This search asks at which share of Al replaced by Sn AlP (wurtzite) reaches a distance to the site's neighbours of 2.433 Å, within 0.030 Å. GPAW with PBEsol supplies the values. The available runs use 0, 5.56, 12.5 and 25 %, and nothing lies in between.

The first run, at 12.5 %, gives 2.553 Å.

The value is too high, but one run cannot tell us the direction. So we try 0 % and obtain 2.371 Å.

Drawing a straight line through the last two results, we expect the target at about 4.3 %. The closest setting we can use is 5.56 %, which yields 2.546 Å.

The target of 2.433 Å lies between the results for 0 % and 5.56 %, two neighbouring settings, but neither result falls within the tolerance. The closest is 0 %, with 2.371 Å. A straight line between the two results reaches the target at about 2.0 %.

The table below lists every run described above, in the order in which we make them.

```
share replaced (%)  mean distance to neighbours (Å)
12.5                                          2.553
0                                             2.371
5.56                                          2.546
```